The aim here is to find the shear strain between [0001] and [11-20] for which Ga3B2P4N (R3m) has a mean nearest-neighbour distance of 1.9952 Å, to within 0.0005 Å. Calculations were carried out with UPET at the PET-OMat-S+D3(BJ) level. Runs are available at 0, +2.25, +4.5 and +6.75 % and at no other settings.

The initial setting of 0 % results in 1.9991 Å. Since the first run was made at an extreme setting and the value obtained was too high, the remaining settings all lie on one side. Of these, +4.5 % is the next, and it gives 1.9916 Å. A linear estimate based on the last two points places the target near +2.3 %. We therefore ran at +2.25 %, the closest setting available, and obtained 1.9950 Å. As this falls within the tolerance, the search stops, having taken three runs in total.